**Strain along [110] under uniaxial stress as a control on the band gap of ZrTiO4 (I-4m2)**

We search for the strain along [110] under uniaxial stress that brings the band gap of ZrTiO4 (I-4m2) to 2.312 eV within 0.006 eV, using PBEsol in Quantum ESPRESSO. Runs are available at -2.4, -1.2, 0, +1.2 and +2.4 % and at no other setting.

Our first run uses +1.2 % and returns 2.253 eV. The result is too low. One point does not fix the direction, so we test 0 %, which yields 2.285 eV.

The last two runs define a straight line that hits the target at about -1.0 %. We calculate at the nearest available setting, -1.2 %, which gives 2.309 eV. This falls inside the tolerance, and no further run is needed.